**Selecting one of the sheets that contain sulfur by its minimum direct gap**

We want a crystal among 10 sheets that contain sulfur whose minimum direct gap is 0.86 eV to within 0.05 eV. Each candidate is calculated separately with r2SCAN+rVV10 in VASP. Each candidate's mean nearest-neighbour distance is already available from earlier calculations, as shown here.

```
candidate,form,mean nearest-neighbour distance (Å)
HfSeS,3 layers,2.5810
BiSbTe2S,2 layers,2.9728
Bi2S3,2 layers,2.7756
WS2,"parallel, S over S",2.4082
ScBiTe2S,single layer,2.8898
In2SeS,2 layers,2.5644
PtSeS,"parallel, Se over Se",2.4404
Pt2SnS6,single layer,2.4088
PdS2,2 layers,2.1640
SnPS3,3 layers,2.2024
```

Earlier results for sheets that contain sulfur show that those with a larger mean nearest-neighbour distance mostly have a smaller minimum direct gap. This guides the choice.

The first candidate is WS2, with a minimum direct gap of 1.96 eV. The value is too high. Moving to a larger mean nearest-neighbour distance, we take BiSbTe2S, whose mean nearest-neighbour distance is 2.9728 Å, and obtain 0.79 eV. A linear estimate from the last two results places the target near a mean nearest-neighbour distance of 2.9390 Å. The closest candidate left is ScBiTe2S, at 2.8898 Å, which yields 1.15 eV. No untried candidate has a mean nearest-neighbour distance between 2.8898 Å and 2.9728 Å, which is where the results and the search rule place the wanted crystal. The search therefore stops here. Of all results, the one for BiSbTe2S came closest, with 0.79 eV.